The band gap is to be calculated, candidate by candidate, for 9 crystals of space group C2/m until one matches 6.398 eV within 0.200 eV. All runs use PBE0@PBE in GPAW. These calculations start from structures relaxed with PBE. The mean atomic mass of each candidate is already known and listed below.

| candidate | mean atomic mass (u) |
|---|---|
| Ba2LaNbO6 | 60 |
| Y2Si2O7 | 31 |
| Mg3ZnO4 | 25 |
| Ba2LaNbSe6 | 98 |
| Ba2LaNbS6 | 70 |
| BiS2 | 91 |
| Lu2Si2O7 | 47 |
| In2Si2O7 | 36 |
| Y2O3 | 45 |

Guided by earlier results for crystals of space group C2/m, in which the band gap is mostly smaller where the mean atomic mass is higher, the search proceeds accordingly.

The first candidate is Ba2LaNbSe6, with a band gap of 2.064 eV. Since the value lies below the target, we choose Y2O3, a crystal with a lower mean atomic mass (45 u). It returns 6.502 eV. With the target of 6.398 eV met, this crystal is the one sought, found after two runs.